Picking one of the crystals that contain bromine by its shear modulus

Goal: find which of 13 crystals that contain bromine has a shear modulus of 22.13 GPa, within 0.90 GPa. We calculate the shear modulus one candidate at a time with r2SCAN in VASP.

The formation energies of the candidates come from earlier calculations and are listed below.

```
candidate,formation energy (eV/atom)
AgBr (rock salt),-0.542
KTlBr2 (P-3m1),-1.550
KBr (rock salt),-2.080
Cs2AgBiBr6 (Fm-3m),-1.420
ThBrN (P4/nmm),-2.333
CsPbBr3 (cubic perovskite),-1.592
CsRbCd2Br6 (Fm-3m),-1.556
Cu2HgBr4 (I-42m),-0.539
HfTiBr6 (Fm-3m),-1.467
Sr2CaAsBr3 (P4/mmm),-2.154
RbCdBr3 (cubic perovskite),-1.529
Li4IBr3 (Pm-3m),-1.738
Th2BrN2Cl (P4mm),-2.395
```

The choice follows a trend from earlier results: in crystals that contain bromine, the formation energy and shear modulus mostly move in opposite directions, so a higher formation energy points to a lower shear modulus.

1. Starting candidate ThBrN. Result: 28.81 GPa.
2. That is too high, so we move to a crystal with a higher formation energy: KBr, at -2.080 eV/atom. It gives 8.72 GPa.
3. We fit a straight line to the last two results and find a formation energy of about -2.249 eV/atom. Among the rest, Sr2CaAsBr3 (-2.154 eV/atom) is nearest. It gives 21.97 GPa.

This is the crystal we want, and the search ends.